Among 10 crystals that contain sulfur, we look for a band gap of 1.39 eV, with a tolerance of 0.06 eV. The band gap is calculated with r2SCAN+rVV10 in the unnamed code, one crystal after another. The structures used here come from an earlier relaxation with r2SCAN. For guidance, the table below gives the known mean atomic mass of each candidate.

```
candidate	structure	mean atomic mass (u)
Zn5TeSeS3	R3m	62.97
MnCd3S4	Pmm2	65.05
CsFeS2	Immm	63.22
ZnCd2Hg3Te3S3	Cm	114.25
Cd5TeSeS3	R3m	86.48
Pb8Te4SeS3	R-3m	146.45
SnPbSeS	P4/mmm	109.24
Zn2CdTe2S	Cm	88.40
PbSO3	P2_1/m	57.45
Ge8Te4SeS3	R-3m	79.16
```

The choice is guided by a trend seen in earlier results for crystals that contain sulfur: a higher mean atomic mass mostly means a smaller band gap.

The search begins with PbSO3. Its calculated band gap is 3.71 eV.

This is too high, so we go to a crystal with a higher mean atomic mass: ZnCd2Hg3Te3S3, whose mean atomic mass is 114.25 u. It gives 0.00 eV.

A straight line through the last two points reaches the target at a mean atomic mass near 92.97 u. The best match left is Zn2CdTe2S, with a mean atomic mass of 88.40 u, which gives 1.15 eV.

From the last two results, a linear estimate suggests a mean atomic mass of about 83.01 u. We take Cd5TeSeS3, the nearest remaining crystal at 86.48 u, and get 0.20 eV.

This goes against the rule of thumb, since Cd5TeSeS3 moved away from the target. The mean atomic mass is clearly not the only factor, and the search goes on. Since the value is too low, we move to CsFeS2, which has a lower mean atomic mass (63.22 u). The result is 1.36 eV.

This crystal meets the target of 1.39 eV, so the search stops after five runs.